We want to find the pressure at which ScGa2InO6 (P3m1) has a band gap of 2.09 eV, give or take 0.01 eV. The runs use PBE in GPAW 26.7.0. Before these calculations, the crystal structures had been relaxed with PBEsol. The settings available for a run are 0, 2, 4 and 6 GPa, and nothing in between.

Running at 0 GPa first, we obtain 2.02 eV. With the first run at the end of the range already too low, every remaining candidate lies on one side. The workflow picks 2 GPa and obtains 2.09 eV. This meets the target within the tolerance. The search took two runs in total.